**Finding the pressure that gives GeO2 (rutile) a target density**

This page tracks a search for the pressure that brings the density of GeO2 (rutile) to 5.996 g/cm³ within 0.020 g/cm³, with each run done in SIESTA at the PBE+D3 level. The settings open to us are 0, 5, 10 and 15 GPa, and no runs are possible in between.

A first run at 0 GPa comes out at 5.852 g/cm³. Our current value is too low. Physics points the way here: pressure raises the density. Following that, we moved to 10 GPa and obtained 6.134 g/cm³.

Drawing a straight line through the last two results puts the target near 5.1 GPa, so we run at 5 GPa, the closest setting available, and get 5.993 g/cm³. This lies within the tolerance of the target, so the search ends here, after three runs.